Among 12 crystals that contain gallium, the aim is to find a crystal with an effective hole mass of 0.610 mₑ, within 0.040 mₑ. The calculations use r2SCAN in VASP and treat one candidate at a time.

Earlier calculations give the following minimum direct gap for each of the candidates.

```
candidate           minimum direct gap (eV)
GaAs (wurtzite)                       0.944
GaBP2 (R3m)                           1.534
NaGaSe2 (R-3m)                        1.298
Ga4InSb4P (I-4)                       0.523
MgGa2Se4 (I-42m)                      1.680
ScAl2GaS6 (R3)                        2.037
MgZnGa2In2O8 (Pm)                     2.218
Al2GaInN4 (P-6m2)                     2.148
Al3Ga3Sb2As3P (Cm)                    1.484
Ga3InAs4 (Amm2)                       0.389
Ga2InN3 (R3)                          1.193
ZnAl3GaCdO8 (R3m)                     3.510
```

Since earlier results for crystals that contain gallium show a larger minimum direct gap mostly going with a larger effective hole mass, the minimum direct gap is used to guide the choice. The first result is that of NaGaSe2: 0.498 mₑ. This is below the target, and Al3Ga3Sb2As3P is chosen next for its larger minimum direct gap of 1.484 eV. It yields 0.193 mₑ. Against the rule of thumb, Al3Ga3Sb2As3P took the result further from the target. The minimum direct gap is therefore not all that matters, and the search proceeds. With the value too low, a candidate with a larger minimum direct gap follows. Al2GaInN4, whose minimum direct gap is 2.148 eV, gives 0.604 mₑ. With this, the search has found the crystal it was looking for after three runs.